Runs with LDA in SIESTA 5.4.2 are used to find the biaxial strain in the (010) plane at which Ag3PO4 (C2/c) reaches a minimum direct gap of 0.960 eV. A deviation of up to 0.010 eV is accepted. These calculations start from structures already relaxed with PBE. The runs are limited to -2, -1, 0, +1 and +2 %.

The first run, at 0 %, gives 0.859 eV. This lies below the target. A second run at -1 % should show which way to go. It yields 0.904 eV. A linear estimate from the last two runs points to about -2.2 %. We run at -2 %, the closest setting available. The result is 0.955 eV. This falls within the tolerance of the target value, 0.960 eV. The search ends after three runs.